Finding the share of Ge replaced by Si at which Ge3Sn (P3m1) reaches a target volume per atom

Target: a volume per atom of 24.240 Å³ ± 0.100 Å³ for Ge3Sn (P3m1). Runs with r2SCAN in GPAW 26.7.0 vary the share of Ge replaced by Si until the target is met. Runs are possible only at 0, 16.7, 66.7, 83.3 and 100 %.

Starting at 16.7 %, the calculation returns 25.315 Å³.

This exceeds the target, but one result cannot say which way to move. A second run at 66.7 % gives 24.262 Å³.

The result is close enough to the target of 24.240 Å³. The search stops here.